Which of 9 single layers has an electron affinity of 5.188 eV, within 0.100 eV? To find out, I calculated the electron affinity with PBE+SOC in GPAW for one candidate after another. The structures used here had already been relaxed with PBEsol.

From earlier calculations I already have the band gap of every candidate. They are listed here:

| candidate | band gap (eV) |
|---|---|
| MoSe2 | 1.450 |
| SnO | 3.052 |
| Hf2Se3S | 0.359 |
| CaHBr | 4.191 |
| Zr2SeS3 | 0.688 |
| HfSeS | 0.449 |
| HfSn2Se6 | 0.158 |
| CaHCl | 3.896 |
| CaHI | 3.624 |

The choice of candidates follows earlier results for single layers: there, those whose band gap is larger mostly have an electron affinity that is smaller.

First I calculated HfSn2Se6 and got 5.670 eV. To bring the value down, I turned to a crystal with a larger band gap. That was HfSeS, at 0.449 eV, which gave 5.134 eV. This crystal is the one I was looking for, so the search ends here.